## Search for a specified effective electron mass in crystals that contain aluminium

Using PBEsol in GPAW 26.7.0, we calculate the effective electron mass of 16 crystals that contain aluminium one by one until a value of 0.543 mₑ, within 0.020 mₑ, is found. Earlier calculations give the minimum direct gap for every candidate, as listed in the following table.

```json
[
  {"candidate": "Al8Sb6AsP", "structure": "Amm2", "minimum direct gap (eV)": 0.68},
  {"candidate": "AlAs", "structure": "wurtzite", "minimum direct gap (eV)": 1.70},
  {"candidate": "Na2AlGaTe4", "structure": "Pc", "minimum direct gap (eV)": 1.70},
  {"candidate": "AlGaIn2Se6", "structure": "Cm", "minimum direct gap (eV)": 0.84},
  {"candidate": "Al4SeS3", "structure": "Pm", "minimum direct gap (eV)": 1.83},
  {"candidate": "Al7InN8", "structure": "P3m1", "minimum direct gap (eV)": 1.42},
  {"candidate": "Ba3ZrAl2O8", "structure": "Cm", "minimum direct gap (eV)": 2.95},
  {"candidate": "ZrZnAl2N4", "structure": "Pm", "minimum direct gap (eV)": 2.49},
  {"candidate": "Al2InAs3", "structure": "P3m1", "minimum direct gap (eV)": 0.79},
  {"candidate": "Al3GaSbAs3", "structure": "Ima2", "minimum direct gap (eV)": 0.51},
  {"candidate": "Al2GaInSb4", "structure": "Pmm2", "minimum direct gap (eV)": 0.55},
  {"candidate": "MgHfAl2O6", "structure": "P4/mmm", "minimum direct gap (eV)": 2.83},
  {"candidate": "LiAlS2", "structure": "Pmmm", "minimum direct gap (eV)": 0.56},
  {"candidate": "AlBN2", "structure": "Pmc2_1", "minimum direct gap (eV)": 4.56},
  {"candidate": "AlSbO4", "structure": "P3_121", "minimum direct gap (eV)": 2.71},
  {"candidate": "RbKAl2F8", "structure": "Cmmm", "minimum direct gap (eV)": 7.08}
]
```

The choice of candidates follows a trend from earlier results for crystals that contain aluminium: a larger minimum direct gap mostly comes with a larger effective electron mass.

Al3GaSbAs3 is calculated first and gives an effective electron mass of 0.138 mₑ. The value is too low. We therefore turn to Ba3ZrAl2O8, whose minimum direct gap is larger at 2.95 eV, and obtain 0.542 mₑ. It is the crystal that was looked for, and the search ends here.